Search over share of Ge replaced by Sn for a chosen Poisson's ratio of Si5Ge3 (Amm2)

For Si5Ge3 (Amm2), the share of Ge replaced by Sn that gives a Poisson's ratio of 0.2433, within 0.0020, is sought with r2SCAN calculations in VASP. Runs can be made at 0, 33.3, 66.7 and 100 % and at no other settings.

Starting at 33.3 % gives 0.2144. One run cannot tell which way raises the value. A run at 100 % gives 0.2422. That meets the target of 0.2433 within tolerance. The search stops here, after two runs.